The aim is to find the share of Cd replaced by Zn that brings the lattice parameter c of Cd4Te2SeS (Pmm2) to 6.0505 Å, within 0.0300 Å. We answer this with PBE in VASP. The available settings are limited to 0, 25, 50, 75 and 100 %.

At 50 %, the first calculation yields 6.1388 Å.

Since one run alone does not reveal the direction and the value is too high, we try 100 % next and obtain 5.8648 Å.

From a straight line through the two most recent runs, the target lies at roughly 66 %. At 75 %, the closest available setting, we find 6.0008 Å.

No setting meets the tolerance. The target of 6.0505 Å lies between the results for 50 % and 75 %, which are neighbouring settings, but neither result falls within the tolerance. The closer of the two is 75 %, with 6.0008 Å. A linear interpolation between the two results reaches the target at about 66 %.